The aim is to identify, among 10 films with (010) faces that contain oxygen, one whose electron affinity equals 2.37 eV within 0.08 eV. Each candidate is calculated separately in Quantum ESPRESSO 7.5 using PBE. For each candidate, the band gap is available from earlier work and appears in the table below.

```
candidate       crystal structure                    film  band gap (eV)
Si2SeC2O7(010)                  –  8 Å, Se at the surface           2.32
PbCO3(010)                   Pnma                   7.9 Å           3.56
ZrTiPb2O6(010)               Amm2                   8.0 Å           2.57
Bi4PClO4(010)                C2/m                   3.9 Å           1.20
SrCO3(010)                   Pnma                  10.3 Å           3.63
AlGaCu2O4(010)               C2/m                   4.4 Å           0.79
NaLiCl2O8(010)               Amm2                   3.4 Å           5.31
GePbO4(010)                  Cmmm                   6.9 Å           0.37
ZrHf3O8(010)                 Immm                  10.3 Å           2.64
Si2P2O(010)                Cmc2_1                  12.7 Å           1.04
```

Among films with (010) faces that contain oxygen, earlier results indicate that a larger band gap mostly goes with a smaller electron affinity. The choice of candidates follows this trend. Calculated first, ZrTiPb2O6(010) gives an electron affinity of 2.51 eV. With the value too high, ZrHf3O8(010) is chosen next for its larger band gap of 2.64 eV. The calculation returns 4.30 eV. The result for ZrHf3O8(010) moved away from the target, contrary to the rule of thumb, which shows that the band gap alone does not decide the outcome. The search continues. With the value too high, NaLiCl2O8(010) is chosen next for its larger band gap of 5.31 eV. The calculation returns 2.09 eV. With the value too low, SrCO3(010) is chosen next for its smaller band gap of 3.63 eV. The calculation returns 2.34 eV. The result is within the tolerance, and the search ends with this crystal.